Among 11 crystals that contain oxygen, which one has a band gap of 5.74 eV to within 0.20 eV? I find out by calculating candidates one by one with PBEsol+D3, in GPAW. Before these calculations I relaxed the crystal structures with a different method, r2SCAN. Each candidate's mean atomic mass is given below. These values are known before the search starts.

```
candidate          structure  mean atomic mass (u)
KAgO                  I4/mmm                  54.3
GaInO3                   R32                  46.5
BaGeO3            P2_12_12_1                  51.6
SiGeSn2O8               Imm2                  38.8
MgZnO2                  P3m1                  30.4
Al2SiO5                 Cmcm                  20.3
BaGeO3      cubic perovskite                  51.6
Li2SiO3               Cmc2_1                  15.0
InCdCuO3                P3m1                  56.5
Sr2MgSn2O7           P-42_1m                  45.7
ZnSnO3                   R32                  46.4
```

Among crystals that contain oxygen, a higher mean atomic mass has mostly gone with a smaller band gap in earlier results. I let this guide which candidate to try.

A first calculation, for InCdCuO3, gives a band gap of 0.00 eV.

The result stays under the target, so the next candidate should have a lower mean atomic mass. For Al2SiO5, with 20.3 u, I get 5.72 eV.

That meets the target: Al2SiO5 gives 5.72 eV, after two runs in all.